We search for the thickness of a film with (11-20) faces that gives ZrTiN2 (P-6m2) a density of states near the Fermi level of 0.671 states/eV per atom within 0.008 states/eV per atom. The density of states near the Fermi level is calculated with PBE in CP2K. All crystal structures had previously been relaxed using PBEsol. Only the settings 4.6, 6.1, 7.6 and 9.1 Å are available for calculation.

Run 1 is at 6.1 Å and gives 0.566 states/eV per atom. The value lies too low. To find which way to go, the next run is at 9.1 Å, and it gives 0.523 states/eV per atom.

The last step went the wrong way. The next run is at 4.6 Å, on the other side, and gives 0.676 states/eV per atom. The deviation from 0.671 states/eV per atom is within the tolerance. In total, the search took three runs.